### Selection of crystals that contain palladium with a given maximum zone-centre phonon frequency without LO shift

This section looks for a maximum zone-centre phonon frequency without LO shift of 211.6 cm⁻¹, to within 4.0 cm⁻¹, among 13 crystals that contain palladium. The maximum zone-centre phonon frequency without LO shift of each candidate is computed separately with r2SCAN in VASP.

Each candidate's mean atomic mass is known beforehand and is given here.

```
candidate      structure  mean atomic mass (u)
TiPdSn      half-Heusler                    91
Ga2Pd       antifluorite                    82
ScPdSn      half-Heusler                    90
YInPd       half-Heusler                   103
Rb2PdF6            Fm-3m                    43
LaPd3         Cu3Au type                   115
MnPd           CsCl type                    81
FePd              P4/mmm                    81
NiPd              P4/mmm                    83
MgPd3         Cu3Au type                    86
ZrTiPd2Sn2         P-4m2                    98
YbPd2Pb2          I4/mmm                   160
AlCuAgPd           F-43m                    76
```

Earlier results for crystals that contain palladium show that those with a higher mean atomic mass mostly have a lower maximum zone-centre phonon frequency without LO shift. This trend guides the choice of candidates.

We start with FePd, which gives 247.6 cm⁻¹. The value is too high, so we turn to ScPdSn, whose mean atomic mass is higher at 90 u. Its result is 209.6 cm⁻¹. This crystal meets the target of 211.6 cm⁻¹ within the tolerance, and the search stops.